# Looking through single layers for the ionisation energy we are after

The search runs over 10 single layers. The target ionisation energy is 8.1 eV, within 0.1 eV. One candidate at a time gets an HSEsol calculation in VASP. One point on the geometry. The structures come from an earlier relaxation with PBEsol. First, the known values. Earlier calculations give each candidate's band gap, as listed here.

| candidate | band gap (eV) |
|---|---|
| ScCl3 | 5.465 |
| HfS3 | 1.848 |
| W3MoS8 | 2.377 |
| Pt3SnS8 | 2.275 |
| ZnCl2 | 6.179 |
| CrCl3 | 4.032 |
| W3MoO8 | 1.904 |
| W3MoSe8 | 2.089 |
| LiBiCl4 | 3.763 |
| BP | 1.339 |

Among single layers, earlier results link the two properties. A larger band gap mostly comes with a higher ionisation energy. That guides the next choice.

1. The first candidate is W3MoS8. Its ionisation energy comes out at 6.2 eV.
2. We fell short. So we pick ScCl3, which has a larger band gap of 5.465 eV. The result is 9.1 eV.
3. Fit a line through the two latest results. It suggests a band gap of roughly 4.400 eV. Among the rest, CrCl3 is closest with 4.032 eV. That gives 8.4 eV.
4. A linear estimate from the last two points says the band gap should be about 3.418 eV. The closest remaining candidate is LiBiCl4, with 3.763 eV. Its result is 8.1 eV.

That is close enough to the target. This crystal is the one, and it took four runs to find.